Value of pressure giving a required band gap for Sn2SeS3 (P3m1)

Which pressure gives Sn2SeS3 (P3m1) a band gap of 0.993 eV, within 0.005 eV? This is determined with r2SCAN+D3(BJ) in GPAW 26.7.0. Calculations can be run at 0, 1, 2 and 4 GPa only.

The first run, at 4 GPa, gives 0.927 eV. Run one, at the limit of the range, gave too low a value, which leaves the settings on one side. Of these, 2 GPa is next and yields 0.984 eV. Right direction, too short a step. The next run, at 0 GPa, gives 1.037 eV. The target is enclosed by the runs at 0 GPa and 2 GPa. The run at 1 GPa yields 1.007 eV. Between the neighbouring settings 1 GPa and 2 GPa the result passes 0.993 eV without either coming within the tolerance. The nearest result is 0.984 eV, for 2 GPa. A straight line between the two gives the target at about 1.6 GPa.